To identify the share of As replaced by Bi giving a density of 5.56 g/cm³ (tolerance 0.07 g/cm³) for InAs (zinc blende), we performed r2SCAN+D4 calculations in the unnamed code at several settings. Runs are available at 0, 25, 50, 75 and 100 % and at no other settings.

A calculation at 100 % gives a value of 7.05 g/cm³. Since the first run was made at an extreme setting and the value obtained was too high, the remaining settings all lie on one side. Of these, 50 % is the next, and it gives 6.48 g/cm³. As the value moved towards the target without reaching it, we went on to 0 %, where the result is 5.58 g/cm³. As this falls within the tolerance, the search stops, having taken three runs in total.